Goal: among 13 crystals of space group R-3m, find one whose longitudinal speed of sound is 5.913 km/s, allowing 0.200 km/s either way. We run PET-OMat-S in UPET for one candidate at a time.

We start from the volume per atom of the candidates, which earlier calculations have already provided.

| candidate | volume per atom (Å³) |
|---|---|
| Zr2Nb2CrC5 | 11.5 |
| InFe6Si | 12.2 |
| Sr3Mn2O8 | 14.2 |
| Ce2AsN | 20.7 |
| CoNi2Ru | 11.8 |
| Fe6CoPt | 12.3 |
| Ta2Nb3 | 18.3 |
| InAlN2 | 10.7 |
| CuSbS2 | 19.0 |
| Ta3W2C5 | 10.9 |
| HfTiGe2 | 18.8 |
| NiSnTe2 | 24.3 |
| InCuTe2 | 25.2 |

In earlier results for crystals of space group R-3m, the crystals with a lower longitudinal speed of sound were mostly the ones with a larger volume per atom, so we use the volume per atom to guide the search. The first candidate is HfTiGe2, and its longitudinal speed of sound comes out as 4.284 km/s. Too low, so the next candidate should have a smaller volume per atom. We take InFe6Si (12.2 Å³) and get 4.906 km/s. That is too low. The next candidate, InAlN2, has a smaller volume per atom (10.7 Å³) and gives 7.256 km/s. A linear estimate based on the last two results lands at a volume per atom of about 11.6 Å³. The nearest remaining candidate, Zr2Nb2CrC5 (11.5 Å³), gives 8.173 km/s. Zr2Nb2CrC5 does not follow the rule of thumb: its result moved away from the target. So the volume per atom is not everything, and we continue. To bring the value down, we choose a crystal with a larger volume per atom, namely CoNi2Ru (11.8 Å³). The result is 6.010 km/s. This is close enough to the target of 5.913 km/s, so the search ends with this crystal after five runs.